Finding the biaxial strain in the (001) plane that gives GeO2 (Cc) a target strain normal to the plane

At which biaxial strain in the (001) plane does the strain normal to the plane of GeO2 (Cc) come to 0.664 %, within 0.060 %? We answer this with PBE calculations in VASP. Runs are available at -1.5, -0.75, +0.75 and +1.5 % and at no other setting.

We start at +0.75 % and obtain -0.287 %. It is known that a crystal that is stretched in a plane usually gets thinner across it. As the present result is too low, the search continues with -1.5 % and finds 0.693 %.

The result lies within the tolerance, which ends the search after two runs. Interpolation between the calculated points gives about -1.433 % for exactly 0.664 %.